**Finding the biaxial strain in the (001) plane that gives HfSn3Se8 (I-42m) a chosen in-plane stress**

Sought: the biaxial strain in the (001) plane at which HfSn3Se8 (I-42m) has an in-plane stress of 1.859 GPa, within 0.200 GPa. Calculations with PBEsol in VASP 6.6.1. Only the settings -1.5, -0.75, +0.75 and +1.5 % are available for runs.

At -1.5 % the value is -1.805 GPa. The value so far is too low. Since more stretching needs more tensile stress, the next setting is -0.75 %, which gives -0.911 GPa.

By a straight line through the last two runs, the target lies at about +1.57 %. Run at +1.5 %, the nearest available: 1.792 GPa. That matches 1.859 GPa within tolerance, and the search stops here, after three runs.